Question: at which biaxial strain in the (010) plane does the strain normal to the plane of Si7Ge (Cm) reach 0.56 %, within 0.10 %? Calculations with Tersoff in LAMMPS are used to find out. Calculations are limited to -1.6, -0.8, +0.8 and +1.6 %.

Beginning with +1.6 %, the value comes out at -0.98 %.

A crystal that is stretched in a plane usually gets thinner across it. With the value too low, that points to +0.8 % as the next setting. Result: -0.49 %.

On a linear estimate the target lies at about -0.91 %. The closest setting that can be run is -0.8 %: 0.50 %.

That is within the tolerance of the target, so the search stops here.